### Screening crystals of space group Cm that contain sulfur by bulk modulus

We search 12 crystals of space group Cm that contain sulfur for a bulk modulus of 39.38 GPa, within 1.00 GPa, calculating one candidate at a time with PBE+D3(BJ) in VASP. Previous calculations supply the formation energy for all candidates, which the table shows.

```
candidate    formation energy (eV/atom)
Al4Te2SeS                       -0.5060
Sn4Se5S3                        -0.4181
ZrHf2TeSeS4                     -1.4706
ZrHf2SeS5                       -1.6258
In4Te2SeS                       -0.3848
ZrHf2Se5S                       -1.3963
WMoSe3S                         -0.7047
BeSnS2                          -0.5882
ZrHf2Se3S3                      -1.5093
WMoTe2S2                        -0.5222
Ga4Te2SeS                       -0.4475
WMo3S8                          -0.9937
```

For crystals of space group Cm that contain sulfur, earlier results link a higher formation energy to a lower bulk modulus in most cases. We let this steer the search. First we calculate ZrHf2TeSeS4, which gives a bulk modulus of 33.46 GPa. Too low. A lower formation energy should help, so we try ZrHf2SeS5 (-1.6258 eV/atom) and get 38.92 GPa. The result lies within the tolerance of the target, which makes this the crystal we seek.